At which thickness of a film with (0001) faces does the minimum direct gap of SiO2 (P3_121) come to 3.73 eV, within 0.01 eV? I tried to answer this with optB88-vdW calculations in SIESTA. The geometries were relaxed beforehand, using PBE. Only the following settings could be computed: 7.4, 9.2, 11 and 12.9 Å.

I began with 9.2 Å, which gives 3.69 eV. The result is too low, and I do not yet know which way to turn. At 7.4 Å, I get 3.60 eV.

That step went the wrong way, so I tried 12.9 Å, on the other side. It gives 3.76 eV. The target lies between the results at 9.2 Å and 12.9 Å, so I tried 11 Å, which lies between them. It gives 3.73 eV. This is within the tolerance, so the search is over.